Goal: pick, from 16 crystals that contain lead, a crystal with a volume per atom of 12.73 Å³ within 0.70 Å³. The volume per atom comes from PET-OMat-S runs in UPET, one candidate at a time.

The table below lists the known mean atomic mass of each candidate.

```
candidate          mean atomic mass (u)
TiFe2PbO6 (R3)                    46.28
Cd5PbS6 (C2/m)                    80.13
YScPb (I4/mmm)                   113.69
LiSnPb2 (Heusler)                135.01
InPt5Pb (P4/mmm)                 185.35
Pb4Te2SeS (Pmm2)                 149.38
SiGePb2C4 (P3m1)                  70.39
ZnPbS2 (P4/mmm)                   84.17
ZrTiPb2O6 (Amm2)                  64.95
Pb3C (P-4m2)                     158.40
PbCl2 (Pnma)                      92.70
SiGe10Pb (P1)                     80.13
Sn3Pb5Se8 (P2/m)                 126.49
ScPb2PO6 (P4/mmm)                 58.63
GePbC2 (P-4m2)                    75.96
Ag3PbP7 (P2_1/m)                  67.97
```

For crystals that contain lead, earlier results link a higher mean atomic mass to a larger volume per atom in most cases, and the search follows this trend. We start with SiGePb2C4, which gives 14.92 Å³. That is too high, so the next candidate has a lower mean atomic mass: ZrTiPb2O6, at 64.95 u. It gives 14.33 Å³. Too high. The next choice is ScPb2PO6, with a lower mean atomic mass of 58.63 u, and it returns 12.40 Å³. This crystal satisfies the target of 12.73 Å³ within the tolerance, and the search closes after three runs.